Search across crystals of space group R-3m for a given density of states near the Fermi level

Which of the 13 crystals of space group R-3m has a density of states near the Fermi level of 0.5 states/eV per atom, to within 0.1 states/eV per atom? The density of states near the Fermi level is calculated for one candidate at a time with HSE06 in the unnamed plane-wave code. Before these calculations, all structures had been relaxed with r2SCAN.

Below, the candidates are listed together with their mean atomic mass, which is known beforehand.

```json
[
  {"candidate": "Ru", "mean atomic mass (u)": 101},
  {"candidate": "Zr3NbC2N2", "mean atomic mass (u)": 52},
  {"candidate": "Pt3Ru2", "mean atomic mass (u)": 157},
  {"candidate": "Pt", "mean atomic mass (u)": 195},
  {"candidate": "TiV2C2", "mean atomic mass (u)": 35},
  {"candidate": "BaHfAs2", "mean atomic mass (u)": 116},
  {"candidate": "PtIr", "mean atomic mass (u)": 194},
  {"candidate": "Hf2Al3Ir", "mean atomic mass (u)": 105},
  {"candidate": "AgSnBi", "mean atomic mass (u)": 145},
  {"candidate": "Sb3Te2", "mean atomic mass (u)": 124},
  {"candidate": "YZrN2", "mean atomic mass (u)": 52},
  {"candidate": "LuZrN2", "mean atomic mass (u)": 74},
  {"candidate": "Ti5Al2C3", "mean atomic mass (u)": 33}
]
```

In earlier results for crystals of space group R-3m, crystals whose mean atomic mass is higher mostly have a density of states near the Fermi level that is higher as well. This trend steers the search.

The search starts with LuZrN2. Its density of states near the Fermi level comes out at 0.2 states/eV per atom. The result lies below the target. We therefore move to a higher mean atomic mass and try Sb3Te2 (124 u), which gives 0.5 states/eV per atom. That matches the target within the tolerance, and the search stops.